Finding the biaxial strain in the (001) plane at which Ta2WMo2 (I4mm) reaches a target in-plane stress

We look for the biaxial strain in the (001) plane that brings the in-plane stress of Ta2WMo2 (I4mm) to -5.2 GPa (tolerance 0.5 GPa), using EAM in LAMMPS. Runs are possible only at -1.5, -0.75, +0.75 and +1.5 %.

A run at -0.75 % opens the search with -2.7 GPa. Because more stretching needs more tensile stress, a value that is too high calls for a step toward -1.5 %. That run yields -5.4 GPa. The value falls within the tolerance. No further run is needed. Interpolation between the runs gives about -1.444 % for exactly -5.2 GPa.